## The share of Se replaced by Te required for a target density in Zn2Cd3Se2S3 (Cm)

At which share of Se replaced by Te does Zn2Cd3Se2S3 (Cm) attain a density of 5.24 g/cm³, to within 0.01 g/cm³? This was determined from Stillinger-Weber calculations performed with LAMMPS. Calculations are available only at the following settings: 0, 25, 50, 75 and 100 %.

An initial calculation at 0 % yields 5.03 g/cm³. The first run used the extreme setting and returned a value that was too low. This left settings on a single side of it, of which 25 % was tried next. The result was 5.08 g/cm³. The value approached the target but did not reach it. A run further along, at 50 %, gives 5.14 g/cm³. Drawing a straight line through the two most recent runs gives an estimate of about 92 %. The nearest setting available is 100 %, which yields 5.24 g/cm³. This agrees with the target of 5.24 g/cm³ within the tolerance, and the search ends after four runs.

For reference, all calculations are collected below in the sequence in which they were carried out.

| share replaced (%) | density (g/cm³) |
|---|---|
| 0 | 5.03 |
| 25 | 5.08 |
| 50 | 5.14 |
| 100 | 5.24 |